# Search over biaxial strain in the (111) plane for a chosen volume per atom of Sr7CaTi8O24 (Pm-3m)

Runs with PET-OMat-S in UPET 0.3.1 are used to find the biaxial strain in the (111) plane at which Sr7CaTi8O24 (Pm-3m) reaches a volume per atom of 12.12 Å³. A deviation of up to 0.02 Å³ is accepted. Calculations are available only at -1, -0.5, 0, +0.5 and +1 %.

A first calculation at 0 % yields 12.20 Å³. A result that is too high calls for a change of setting. The change is chosen because stretching a crystal usually gives it more volume. -1 % is taken next. It yields 12.03 Å³.

A linear estimate gives about -0.47 %. The run is made at -0.5 %, as close as the settings allow. The result is 12.11 Å³. This value is close enough to the target. The search is complete.